**A screen of crystals of space group P3m1 for a chosen effective hole mass**

Using PW91 in SIESTA, we calculate the effective hole mass of 9 crystals of space group P3m1 one by one until a value of 0.295 mₑ, within 0.020 mₑ, is found. Earlier calculations provide the band gap for every candidate. These values are collected below.

```
candidate,band gap (eV)
CdZnS2,1.43
ScGaAs2,0.74
SrGaSiH,0.42
GaAl3N4,3.23
Si2SnC3,0.72
ScGaN2,2.25
Mg3TeSeS,1.48
Zn6SeS5,1.74
ScGaSb2,0.39
```

In crystals of space group P3m1, as earlier results show, those with a larger band gap mostly also have a larger effective hole mass. The search is directed accordingly. The search begins with ScGaSb2. Its effective hole mass is 0.122 mₑ. Because this is too low, the search moves to CdZnS2, a crystal with a larger band gap of 1.43 eV. Its result is 0.404 mₑ. The last two results define a straight line that reaches the target at a band gap of about 1.03 eV. The nearest candidate still available is ScGaAs2, with 0.74 eV, and its result is 0.175 mₑ. For the wanted crystal, the guiding rule and the computed results point to a band gap in the range from 0.74 eV to 1.43 eV. None of the candidates not yet tried lies within that range, and so the search stops after the three runs. The nearest value we obtained was 0.404 mₑ, for CdZnS2.